Among 16 crystals of space group P3m1 that contain carbon, we searched for one with a volume per atom of 14.830 Å³, within 0.300 Å³, calculating one candidate at a time with Quantum ESPRESSO 7.5 at the rev-vdW-DF2 level. Each candidate's mean atomic mass, known in advance, is listed below.

```
candidate,mean atomic mass (u)
GePb8C7,113.39
GePb3C2,119.71
SiC,20.05
Si4Ge3Pb2C3,65.06
Ta2Ge2SnC,106.31
GePb4C3,117.18
Si2Pb3C3,89.23
SiGe8C7,43.33
TaSi5Ge3C3,47.94
SiPb4C3,111.61
Si5SnPbC5,43.87
NbSiSnC,62.93
HfSi3Ge2C2,54.00
Nb4Ge3Pb4C5,92.40
Ge5PbC2,74.30
Si3GeSnC3,38.95
```

In earlier results for crystals of space group P3m1 that contain carbon, crystals with a higher mean atomic mass mostly had a larger volume per atom as well, which guides the selection here.

A first calculation for Ta2Ge2SnC gives 19.087 Å³. The value lies above the target, and the next candidate, Si4Ge3Pb2C3, has a lower mean atomic mass of 65.06 u. It yields 17.977 Å³. With the result above the target, we turned to Si3GeSnC3, whose mean atomic mass of 38.95 u is lower, and found 14.246 Å³. A linear estimate from the last two results places the target near a mean atomic mass of 43.04 u. The closest remaining candidate is SiGe8C7, with 43.33 u. It gives 13.707 Å³. For SiGe8C7, the result moved away from the target rather than toward it, indicating that more than the mean atomic mass is at play. With the result below the target, we turned to HfSi3Ge2C2, whose mean atomic mass of 54.00 u is higher, and found 15.109 Å³. Since this lies within the tolerance, this crystal is the one that was looked for, and five runs were needed in all.